The task is to find the strain along [100] under uniaxial stress that brings the volume per atom of CoCu3 (Cmmm) to 11.711 Å³, within 0.005 Å³. Each run is a calculation with SevenNet-0 in SevenNet. The allowed settings are 0, +1, +2 and +3 %, and no others.

Start with a run at 0 %. This gives 11.649 Å³. We have a value that is too low. It is known that stretching a crystal usually gives it more volume. That points the search toward +1 %. With +1 % we obtain 11.681 Å³.

A straight line through the last two runs reaches the target at about +1.9 %. The nearest available setting is +2 %. It gives 11.713 Å³. The tolerance is met. The search took three runs.

The table below lists all runs described above. They appear in the order in which they were made.

```
strain (%)  volume per atom (Å³)
0                         11.649
1                         11.681
2                         11.713
```